This section describes a search over 12 crystals that contain zirconium. The target is a formation energy of −2.30 eV/atom, with a tolerance of 0.09 eV/atom, and each formation energy is computed with PBEsol in GPAW 26.7.0, one candidate at a time. Each candidate's mean atomic mass is already available and is shown in the table.

| candidate | mean atomic mass (u) |
|---|---|
| ZrTl (P4/nmm) | 147.80 |
| Zr2Ge2SnC (P3m1) | 76.40 |
| CaZrIr4 (F-43m) | 150.03 |
| ZrSnTe2S2 (Cc) | 88.21 |
| ZrHfN2 (P6_3/mmc) | 74.43 |
| BaSrZrSnO6 (P4_2/mmc) | 53.09 |
| ZrTiSi4 (F222) | 41.91 |
| ZrSiGe2O8 (P3) | 32.71 |
| ZrHfCo2Ni2Si4 (C2/m) | 61.73 |
| Zr4Al2CN (P-31m) | 55.61 |
| ZrVSe4 (Pc) | 76.34 |
| ZrTiGe2O6 (P4mm) | 38.03 |

Earlier results suggest a useful rule for crystals that contain zirconium: those with a higher mean atomic mass mostly have a higher formation energy. The search followed this rule.

The first candidate is Zr2Ge2SnC, and its formation energy comes out as 0.20 eV/atom. To bring the value down, we take ZrSiGe2O8, which has a lower mean atomic mass (32.71 u). This gives −2.26 eV/atom. This is within the tolerance of the target value, so this crystal is the one we wanted and no further candidates need to be checked.